The question is which of 11 films with (110) faces that contain selenium reaches an ionisation energy of 4.48 eV, with a tolerance of 0.07 eV. Candidates are calculated individually with PBE in GPAW. The following values of the mean nearest-neighbour distance come from earlier calculations on the candidates.

| candidate | crystal structure | film | mean nearest-neighbour distance (Å) |
|---|---|---|---|
| ZnSe(110) | zinc blende | 12.2 Å | 2.44 |
| CaSe(110) | rock salt | 10.5 Å | 2.91 |
| ZnSe2(110) | Pa-3 | 4.5 Å | 2.43 |
| MgSe(110) | zinc blende | 4.2 Å | 2.51 |
| InAgSe2(110) | I-42d | 10.9 Å | 2.60 |
| NaLiSe(110) | – | 10 Å, Li at the surface | 2.74 |
| InCuSe2(110) | I-42d | 8.3 Å | 2.44 |
| GeSe2(110) | I-42d | 12.9 Å | 2.35 |
| NaAgSe(110) | – | 10 Å, Ag at the surface | 2.78 |
| GaAgSe2(110) | I-42d | 4.3 Å | 2.43 |
| GePbSe2(110) | P4/mmm | 9.0 Å | 2.85 |

The candidates are films with (110) faces that contain selenium. For such films with (110) faces that contain selenium, earlier results link a larger mean nearest-neighbour distance with a lower ionisation energy in most cases. The choice relies on this link.

1. The search starts with InCuSe2(110), which gives 5.02 eV.
2. The value exceeds the target, so the search moves to a larger mean nearest-neighbour distance. MgSe(110), at 2.51 Å, gives 6.41 eV.
3. The rule of thumb fails for MgSe(110), whose result lies further from the target. The mean nearest-neighbour distance is thus not decisive on its own, and further candidates are calculated. To bring the value down, CaSe(110) is calculated next, with a larger mean nearest-neighbour distance of 2.91 Å. It yields 4.30 eV.
4. On a linear estimate, the target corresponds to a mean nearest-neighbour distance of about 2.88 Å. Among the candidates not yet tried, GePbSe2(110) is closest with 2.85 Å. Its result is 4.45 eV.

This is within the tolerance. The search ends after four runs with this crystal.